Among 11 crystals of four elements, the one with a formation energy of −1.8439 eV/atom, within 0.0800 eV/atom, was sought. The formation energy was calculated for one candidate at a time with PBEsol in GPAW 26.7.0.

The candidates are listed below together with their known mean atomic mass.

\begin{tabular}{lr}
\hline
candidate & mean atomic mass (u) \\
\hline
Nb6WC2N5 (P3m1) & 59.67 \\
GaGeBiSe4 (I-4m2) & 95.32 \\
Y2AlInN4 (P3m1) & 46.96 \\
Si6Ge7Pb2C (P3m1) & 68.96 \\
Ti3Mo3Si2C4 (P3m1) & 44.64 \\
MgZn2CdTe4 (P3m1) & 97.23 \\
KYSn2O6 (I-42m) & 46.14 \\
TiTa2NbC4 (C2/m) & 68.84 \\
Zn2InCuS4 (I-42m) & 54.67 \\
SrSn2PbO6 (Fm-3m) & 62.82 \\
ZrHf2TiO8 (P1) & 52.01 \\
\hline
\end{tabular}

In the search, use was made of the tendency, seen in earlier results for crystals of four elements, of a higher mean atomic mass to go mostly with a higher formation energy.

The search was begun with KYSn2O6, for which −2.1600 eV/atom was obtained. This result is too low, so a candidate with a higher mean atomic mass was taken next: ZrHf2TiO8, with a mean atomic mass of 52.01 u. It gave −3.4262 eV/atom. Contrary to expectation, the result for ZrHf2TiO8 lies further from the target, so the mean atomic mass alone is not decisive. Further candidates were then calculated. As the value fell short of the target, TiTa2NbC4, whose mean atomic mass is higher at 68.84 u, was calculated next and gave −0.7612 eV/atom. A straight line through the last two results indicates a mean atomic mass near 62.00 u. Among those left, SrSn2PbO6 (62.82 u) is nearest and gave −1.8618 eV/atom. This crystal is thus the one that was looked for, and no further candidates were calculated.